**Search over biaxial strain in the (10-10) plane for the mean nearest-neighbour distance of InBO3 (R-3c)**

Target: mean nearest-neighbour distance of 1.533 Å for InBO3 (R-3c), within 0.001 Å. Setting to vary: biaxial strain in the (10-10) plane. Calculations with PBEsol in VASP. Settings are limited to -4.5, -3, -1.5 and 0 %. Other values cannot be run.

At 0 % the value is 1.540 Å. The result is too high. From physics, stretching a crystal usually moves its atoms apart. So the search goes to -1.5 %. It gives 1.533 Å. The result is within the tolerance. The search is finished after two runs.